We search among 11 crystals of four elements for one with a volume per atom of 11.109 Å³ within 0.800 Å³, computing one candidate at a time with MACE-MPA-0 in MACE.

We start from the mean atomic mass, which is known for all candidates:

| candidate | mean atomic mass (u) |
|---|---|
| Hf2SiGeO8 (P3m1) | 48.8 |
| Al2Ga3InP6 (Cm) | 47.0 |
| AlGaIn6Se8 (Amm2) | 88.6 |
| LaSc2BiO6 (R32) | 53.4 |
| Ge3Sb2Te3Se3 (C2/m) | 98.3 |
| MgZrAl2O6 (Pmma) | 26.5 |
| SnBiSbTe4 (I-4m2) | 137.1 |
| Ti2SnPbSe6 (P4/mmm) | 89.5 |
| Sc2ZnGeO6 (P4/mmm) | 32.4 |
| KTi2PC (P4mm) | 35.6 |
| Na3AsH6O7 (R3) | 15.4 |

For crystals of four elements, earlier results link a higher mean atomic mass with a larger volume per atom in most cases. The next choice relies on this.

For SnBiSbTe4, the first candidate, we obtain a volume per atom of 35.094 Å³. The result lies above the target. We move to a lower mean atomic mass and choose Sc2ZnGeO6 (32.4 u), which yields 10.791 Å³. With its value inside the tolerance around the target of 11.109 Å³, this crystal completes the search after two runs.